Which of 9 crystals of space group Fmm2 has an estimated Vickers hardness of 3.75 GPa, within 0.06 GPa? To find out, the estimated Vickers hardness was calculated for one candidate after another with GFN1-xTB in tblite. The volume per atom of each candidate is already known from earlier calculations and is listed in the table below.

| candidate | volume per atom (Å³) |
|---|---|
| Si9Ge2Sn | 24.182 |
| Ge3Sn | 27.254 |
| Al2Ga2AsP3 | 22.016 |
| Si3Sn | 25.445 |
| Ga3InAs2P2 | 23.586 |
| Si2Ge3Sn3 | 26.592 |
| Al2Ga2As3P | 22.474 |
| Al2Ga5InSb2P6 | 23.696 |
| Si2GeSn | 25.936 |

In earlier results for crystals of space group Fmm2, the volume per atom and the estimated Vickers hardness mostly move in opposite directions, with a larger volume per atom going with a lower estimated Vickers hardness, and this guided the choice.

I began with Al2Ga5InSb2P6, which gives 4.75 GPa. The value is above the target, so the next candidate has a larger volume per atom. This is Si2GeSn (25.936 Å³), which gives 3.35 GPa. Based on a straight line through the last two results, the volume per atom needed is about 25.296 Å³. The closest remaining candidate is Si3Sn (25.445 Å³), giving 3.74 GPa. This is within the tolerance, so this crystal is the one that was being looked for.